**Adjusting biaxial strain in the (0001) plane to reach a target phonon-limited electron mobility at 300 K in ZnS (wurtzite)**

Target for this series: a phonon-limited electron mobility at 300 K of 441.95 cm²/(V s) for ZnS (wurtzite), within 3.00 cm²/(V s), by adjusting the biaxial strain in the (0001) plane. Calculations are done with PBEsol in Quantum ESPRESSO. The mobility also draws on other calculations: HSE06 bands from VASP, and GGA electron–phonon couplings from Quantum ESPRESSO. It should be recorded that runs were possible at 0, +1, +2 and +3 % and at no other settings.

The initial run at 0 % returned 457.57 cm²/(V s). Because the first run was made at the extreme setting and its result was too high, the search can proceed in one direction only. The run at +2 % followed and gave 419.42 cm²/(V s). A linear estimate from the last two results places the target near +0.8 %. The run at +1 %, the closest setting available, gave 440.14 cm²/(V s). The result agrees with the target of 441.95 cm²/(V s) within the tolerance, so no further runs are needed. The search took three runs.